At which biaxial strain in the (110) plane does the minimum direct gap of Cs2SnCl6 (Fm-3m) reach 2.573 eV, within 0.004 eV? Calculations with PBE in the unnamed code are used to find out. For this, the options are -3, -2, -1 and 0 %, with nothing outside that list.

Run one is at 0 % and comes out at 2.654 eV.

Run one used an extreme setting, and its value was too high. That leaves settings on one side only, and -1 % comes next, giving 2.628 eV.

The last two runs, joined by a straight line, suggest about -3.1 %. At -3 %, the nearest setting on offer, the result is 2.574 eV.

This is close enough to 2.573 eV, and the search ends.